The task is to find the biaxial strain in the (0001) plane that brings the minimum direct gap of AlGaO3 (R-3) to 3.87 eV, within 0.06 eV, using PBE in ABINIT. Just so it's clear where the structures come from, they had been relaxed with PBEsol beforehand, not with the method used for these values. The runs available to us cover -3, -1.5, 0, +1.5 and +3 %, and nothing in between.

First we try −3 %, which gives 4.61 eV. Look at where we started: an end of the range, and the value was already too high. Only one direction is left, so we go to 0 %, which gives 4.24 eV. Drawing a straight line through these two points, the target falls at roughly +3.0 %. We go to +3 %, the closest setting we can use, and get 3.48 eV. If the change were linear, the target would be at about +1.5 %. Nearest to that is +1.5 %, and the run there gives 3.86 eV. Here the result is inside the tolerance, and the search is done after four runs.